Selecting from crystals of space group P3m1 that contain carbon by elastic constant C12

Which of 12 crystals of space group P3m1 that contain carbon has an elastic constant C12 of 176.35 GPa, within 9.00 GPa? We calculate the elastic constant C12 one candidate at a time with PET-OMat-S in UPET 0.3.1. From earlier calculations we already know the formation energy of every candidate. The table collects these values.

| candidate | formation energy (eV/atom) |
|---|---|
| HfCrCN | −0.507 |
| Si5Ge5C2 | 0.387 |
| ZrSi5C6 | −0.126 |
| Si5Ge3C4 | 0.399 |
| NbMoSiC | −0.219 |
| HfTa3Al2C2 | −0.604 |
| Si2SnC5 | 0.807 |
| Ti2SiCN2 | −0.963 |
| HfAl2W3C2 | −0.219 |
| Ti3V5C4 | −0.445 |
| ZrNb3C2N2 | −0.910 |
| NbWMo2Si2C2 | −0.154 |

Earlier results on crystals of space group P3m1 that contain carbon guide the search. In that group, crystals whose formation energy is higher mostly have a lower elastic constant C12.

The search begins with Si5Ge3C4 and obtains 50.21 GPa.

We need a lower formation energy and take ZrSi5C6, with −0.126 eV/atom. It returns 91.28 GPa.

The result falls short of the target. Next comes Ti3V5C4, whose formation energy is lower at −0.445 eV/atom, and it yields 285.00 GPa.

Too high, so we turn to a higher formation energy and pick NbWMo2Si2C2 (−0.154 eV/atom). The result is 177.83 GPa.

That matches the target 176.35 GPa within the tolerance, and the search stops at this crystal after four runs.